Using GPAW with HSE06@PBE, candidates from 13 crystals that contain cadmium are calculated one by one until the minimum direct gap matches 5.58 eV within 0.10 eV. Before these calculations, the structures had been relaxed with another method, r2SCAN. Below, the known mean atomic mass of each candidate is listed:

| candidate | mean atomic mass (u) |
|---|---|
| RbCdHCO3 (P-6m2) | 36.98 |
| MgIn4CdS8 (F-43m) | 60.89 |
| HfCd4SnO8 (P2/m) | 62.49 |
| Mg2ZnCdTe4 (Cm) | 92.10 |
| Zn3Cd2HgS6 (P3m1) | 67.83 |
| CdSO4 (Cmcm) | 34.74 |
| MgCd6Te6Se (Cm) | 110.24 |
| ZnCd5Te6 (P31m) | 116.09 |
| CdCl2 (Pnnm) | 61.10 |
| ZnBeCdSe3 (P3m1) | 70.62 |
| MgCdWGeO6 (R3) | 48.92 |
| CdSnO2 (P2_1/m) | 65.78 |
| Cd4HgTe5 (Imm2) | 128.82 |

For crystals that contain cadmium, the mean atomic mass and the minimum direct gap mostly move in opposite directions in earlier results, with a higher mean atomic mass going with a smaller minimum direct gap. The choice below follows this. As a first candidate, Cd4HgTe5 gives 1.01 eV. Too low. A lower mean atomic mass is needed, so CdSO4 (34.74 u) is next, giving 5.54 eV. This crystal matches the target of 5.58 eV within the tolerance, so it is the one we were looking for.